I wanted to find the share of Ge replaced by Pt at which the gap between filled and empty levels of GeSe (Pnma) reaches 0.50 eV, within 0.05 eV, using PBEsol calculations in GPAW. All structures used here had first been relaxed with r2SCAN+rVV10. In this setup, runs are possible only at 0, 6.25, 12.5 and 25 %.

I started at 12.5 % and obtained 0.34 eV. With the value too low and only one run done, I chose 25 % as a probe. It gave 0.00 eV.

From a straight line through the last two runs I expected the target near 6.6 %. The run at 6.25 %, the nearest setting, gave 0.60 eV. I found no setting that gives 0.50 eV within the tolerance. The settings 6.25 % and 12.5 % are adjacent, and their results lie on either side of the target without reaching it. Of the two, 6.25 % comes closest with 0.60 eV. Interpolating linearly, the target would be reached at about 8.7 %.